NaLaTi2O6 (P4/mmm): setting the transverse strain by strain along [110] under uniaxial stress

This section looks for the strain along [110] under uniaxial stress that brings the transverse strain of NaLaTi2O6 (P4/mmm) to 0.201 % within 0.040 %. Each run is an r2SCAN calculation in VASP 6.6.1. The settings we are able to run are -1.6, -0.8, +0.8 and +1.6 %, and no others.

Starting at +0.8 %, we obtain -0.206 %.

It helps to remember that a crystal that is stretched in one direction usually shrinks across it. Our value is too low, so -0.8 % is the next setting on the right side, and it gives 0.213 %.

That falls within the tolerance, so the search is finished.

For the record, interpolation between runs gives about -0.754 % for exactly 0.201 %.